**Finding the share of O replaced by N that gives TiW2MoO8 (Cm) a chosen density of states near the Fermi level**

For TiW2MoO8 (Cm), the goal is a density of states near the Fermi level of 0.244 states/eV per atom, with a tolerance of 0.005 states/eV per atom. The setting to vary is the share of O replaced by N, and each run is a rev-vdW-DF2 calculation in CP2K. The structures themselves come from an earlier relaxation with r2SCAN. The available runs cover 0, 4.17, 6.25 and 12.5 % and nothing in between.

We start at 0 % and obtain 0.297 states/eV per atom. An extreme setting was tried first, and the result was too high. The settings on the far side of it do not exist, so the search turns to 4.17 %. This run gives 0.243 states/eV per atom. This lies close enough to the target to end the search.